### Reaching a set maximum atomic spin moment in Fe7Co3NiPd3 (P4mm) by adjusting the biaxial strain in the (001) plane

This section searches for the biaxial strain in the (001) plane at which Fe7Co3NiPd3 (P4mm) has a maximum atomic spin moment of 3.04 μB, within 0.01 μB. The runs use PBE in VASP 6.6.1. Results are available for 0, +1.2, +2.4 and +3.6 %, and nowhere in between.

A first calculation at 0 % yields 2.97 μB. Starting from an end of the range produced a value that was too low, so all remaining candidates lie on one side. Next in line is +1.2 %, with a result of 3.01 μB.

Drawing a straight line through the last two results puts the target near +2.1 %. The closest setting on offer, +2.4 %, gives 3.04 μB. Since this lies within the tolerance of the target, no further runs are needed.